CoNi4Si10 (R-3m): matching a target lattice parameter c by adjusting the pressure

The question here is at which pressure the lattice parameter c of CoNi4Si10 (R-3m) reaches 47.05 Å, within 0.04 Å. We answer it with PBE calculations in SIESTA. Runs can be done at 0, 3, 6 and 9 GPa, but not at any setting in between or beyond.

The search begins at 9 GPa, with a result of 46.21 Å. The value we have is too low, and we know that pressure usually shortens the lattice parameters. That points us to 6 GPa. This run gives 46.47 Å.

Drawing a straight line through the last two points puts the target near −0.7 GPa, so we run at 0 GPa, the closest setting available, and get 47.05 Å. This result is close enough, so no further runs are needed.

All runs from this study are collected in the following table, from first to last.

```
pressure (GPa),c (Å)
9,46.21
6,46.47
0,47.05
```